# Matching a wanted effective hole mass within sheets that contain bismuth

Which of 9 sheets that contain bismuth has an effective hole mass of 0.33 mₑ, within 0.02 mₑ? We calculate the effective hole mass for one candidate at a time with rVV10 in the unnamed code. The following table lists the minimum direct gap for each candidate, taken from earlier calculations.

| candidate | form | minimum direct gap (eV) |
|---|---|---|
| SiBiTe3 | single layer | 1.54 |
| ScBiSb2Te6 | single layer | 1.13 |
| GeBi2Te4 | 2 layers | 0.60 |
| Bi3SbTe5Se | 2 layers | 0.46 |
| Bi2Te3 | single layer | 1.01 |
| BiSbTeSe2 | single layer | 1.08 |
| Bi3SbTe6 | 2 layers | 0.51 |
| GeBiTe3 | 2 layers | 0.69 |
| SnBiSbTe4 | single layer | 0.83 |

The search draws on earlier results for sheets that contain bismuth, which show that a larger minimum direct gap mostly comes with a larger effective hole mass. We start with ScBiSb2Te6, which gives 0.83 mₑ. The result lies above the target. We move to a smaller minimum direct gap and take Bi3SbTe6 (0.51 eV), which yields 0.24 mₑ. We next calculate GeBi2Te4, whose minimum direct gap of 0.60 eV lies nearest to the estimate of about 0.60 eV from a straight line through the last two results. It gives 0.32 mₑ. This meets the target of 0.33 mₑ, and the search stops after three runs.